### The pressure that gives InP (zinc blende) a chosen mean nearest-neighbour distance

The target is a mean nearest-neighbour distance of 2.553 Å for InP (zinc blende), within 0.002 Å. The setting to vary is pressure. Each run uses MACE-MPA-0+D3(BJ) in MACE 0.3.16. The settings at which a calculation may be performed are restricted to 0, 1, 2 and 3 GPa.

At 0 GPa, the first run yields 2.564 Å. So far the result was too high. It is known that pressure usually brings the atoms closer together. That pointed to 2 GPa as the next setting. The run gave 2.542 Å. A straight line through the last two runs reaches the target at about 1.0 GPa. The nearest available setting is 1 GPa. It gives 2.553 Å. This is within the tolerance. The search ends here.